For GeO2 (rutile), the question was at which biaxial strain in the (001) plane its minimum direct gap would equal 1.549 eV, within 0.010 eV. It was answered with PBEsol calculations run in Quantum ESPRESSO. The settings open to the runs were limited to -1.5, -0.75, 0, +0.75 and +1.5 %.

A first run was made at 0 %, giving 1.574 eV.
The value was above the target. With only one run the direction was unknown, so a second run followed at +1.5 %, giving 1.455 eV.
The runs at 0 % and +1.5 % bracketed the target. A run at +0.75 %, between the two, gave 1.510 eV.
The search ended without a match. Settings 0 % and +0.75 % are neighbours, and their results bracketed 1.549 eV, yet both fell outside the tolerance. 0 % came closest at 1.574 eV, and linear interpolation placed the target near +0.29 %.